The question here is at which biaxial strain in the (001) plane the minimum direct gap of Ga3AlN4 (Pm) comes to 2.49 eV, to within 0.01 eV. Calculations with PBEsol in Quantum ESPRESSO 7.5 are used to find it. Calculations can be run only at the settings -2.25, -1.5, -0.75 and 0 %.

A first run at 0 % gives a value of 2.39 eV. Since the first run sat at an extreme setting and gave too low a value, only one direction is left to search. The next run used -0.75 %. It gave 2.44 eV.

Fitting a straight line to the last two points, we expect the target at roughly -1.50 %. The closest available choice, -1.5 %, yields 2.49 eV. The result is within the tolerance of the target value, so no further runs are needed. In total the search took three runs.